We searched 11 crystals with the wurtzite structure for one with a minimum direct gap of 2.85 eV, within 0.10 eV, computing the minimum direct gap of each candidate in turn with SCAN in VASP.

Earlier calculations provide the volume per atom for the candidates, as summarised in the table.

| candidate | volume per atom (Å³) |
|---|---|
| CdSe | 28.7 |
| GaP | 20.2 |
| MgS | 22.4 |
| GaN | 11.4 |
| ZnS | 19.4 |
| BN | 5.9 |
| SiC | 10.3 |
| InP | 25.5 |
| BP | 11.6 |
| GaAs | 22.7 |
| AlP | 20.4 |

In earlier results for crystals with the wurtzite structure, the minimum direct gap was mostly smaller where the volume per atom was larger. The search uses this as a guide.

The search began with CdSe, with a result of 0.99 eV. Since the result is too low, we chose GaAs, whose volume per atom is smaller at 22.7 Å³, and obtained 0.67 eV. The result for GaAs moved away from the target, against the rule of thumb, so the volume per atom is clearly not all that counts. We continued the search nonetheless. Since the result is too low, we chose ZnS, whose volume per atom is smaller at 19.4 Å³, and obtained 2.78 eV. This is within the tolerance, so the crystal sought has been found after three runs.